Our question concerns RbI (rock salt): which share of I replaced by Br yields a mean nearest-neighbour distance of 3.599 Å within 0.010 Å? We proceed by running PET-OMAD-S calculations in UPET. Since calculations could be done at 0, 25, 50, 75 and 100 % only, the question must be answered among these values.

Starting at 0 %, we find 3.647 Å. The first run used a setting at the end of the available range, and its result was too high. Only settings on one side therefore remain, and the next to try is 25 %, which gives 3.598 Å. Since this is within the tolerance of the target value, the search is complete after two runs. If we interpolate between the runs, we find that precisely 3.599 Å corresponds to about 24.5 %.